Among 12 crystals that contain phosphorus, the target is a maximum atomic spin moment of 2.5 μB to within 0.1 μB. Calculations use LDA in GPAW 26.7.0 and treat one candidate at a time. Lattice parameters and atomic positions were fixed at the values from a PBEsol relaxation.

The table below lists the density of states near the Fermi level of every candidate, taken from earlier calculations.

```
candidate    structure  DOS within 0.2 eV of the Fermi level (states/eV per atom)
MnAuP            P-62m                                                       0.76
KTiPBr             R3m                                                       0.60
TaVBe2P2         P-6m2                                                       0.81
Mn2Cu2AsP         P4mm                                                       0.39
MnNiP            P-62m                                                       0.66
KTiPI              R3m                                                       0.66
SrMn2P2          P-3m1                                                       0.77
Mn2CuAgP2         Pmm2                                                       0.37
Cr3Fe3Ni2P2      P-4m2                                                       1.11
CrGaP            P-62m                                                       0.83
MnCoP            P-62m                                                       0.80
Cr2Cu2AsP         P4mm                                                       0.57
```

Earlier results show a trend for crystals that contain phosphorus. Those whose density of states near the Fermi level is higher mostly have a smaller maximum atomic spin moment, and this guides the selection.

We start with KTiPBr: 0.7 μB.

To bring the value up, Mn2Cu2AsP is chosen for its lower density of states near the Fermi level of 0.39 states/eV per atom. It yields 2.5 μB.

The search therefore ends: this is the crystal sought.